Searching over strain along [001] under uniaxial stress for a target minimum direct gap in VCu3S4 (P-43m)

The task is to find the strain along [001] under uniaxial stress at which VCu3S4 (P-43m) has a minimum direct gap of 2.32 eV. A result within 0.01 eV counts. We use N12-SX in VASP 6.6.1. Before these calculations, each structure was relaxed with PBEsol. Keep in mind that we cannot pick any setting we like. Runs exist for 0, +1.2, +2.4 and +3.6 % and nothing else.

We start at 0 %. The result is 2.41 eV. The first run sat at the edge of the available settings. Its result was too high, so every remaining candidate lies on one side. We try +1.2 % and get 2.38 eV. Draw a straight line through the last two runs. It reaches the target at about +3.6 %. The nearest available setting is +3.6 %. It gives 2.32 eV. The result lies within the tolerance. The search is over after three runs.